The goal here is to find the pressure at which Ag2I3 (R-3c) has a volume per atom of 31.396 Å³, within 0.100 Å³. We answer this with GFN1-xTB, using tblite. You may choose only among 0, 1.5, 3 and 4.5 GPa, since no other settings can be run.

The first run, at 0 GPa, gives 32.346 Å³. To correct a value that is too high, we use the fact that pressure lowers the volume per atom. This leads to 3 GPa, and the run gives 30.503 Å³. A straight line through the last two runs reaches the target at about 1.5 GPa. The nearest available setting is 1.5 GPa, which gives 31.441 Å³. That is close enough to 31.396 Å³, and no further runs are needed.

The following table shows each of the runs described above, in chronological order.

| pressure (GPa) | volume per atom (Å³) |
|---|---|
| 0 | 32.346 |
| 3 | 30.503 |
| 1.5 | 31.441 |